We are given 9 crystals that contain hafnium. We look for one whose effective electron mass equals 1.5 mₑ to within 0.1 mₑ. Each candidate is calculated separately with PBE in VASP 6.6.1.

Earlier calculations give the band gap of each candidate. The table below lists these values.

\begin{tabular}{lr}
\hline
candidate & band gap (eV) \\
\hline
Zr2HfSnO8 (I-42m) & 3.62 \\
HfTiSi2C4 (P3m1) & 1.02 \\
HfSn3O8 (P2/m) & 1.34 \\
Hf2Sn2S5O3 (Cm) & 0.31 \\
Ca2HfSnO6 (Amm2) & 3.06 \\
ZrHfO4 (P2\_1) & 3.71 \\
HfCd4SnO8 (P2/m) & 0.86 \\
Zr3HfS8 (P-4m2) & 0.87 \\
HfGe3O8 (P2/m) & 1.29 \\
\hline
\end{tabular}

Among crystals that contain hafnium, a larger band gap mostly goes with a larger effective electron mass. This is known from earlier results. It helps us choose the next candidate.

1. The first candidate is HfGe3O8. Its effective electron mass comes out as 0.3 mₑ.
2. That value is too low. A larger band gap should help, so we try ZrHfO4 (3.71 eV). The result is 1.5 mₑ.

This is within the tolerance. So this crystal is the one we were looking for.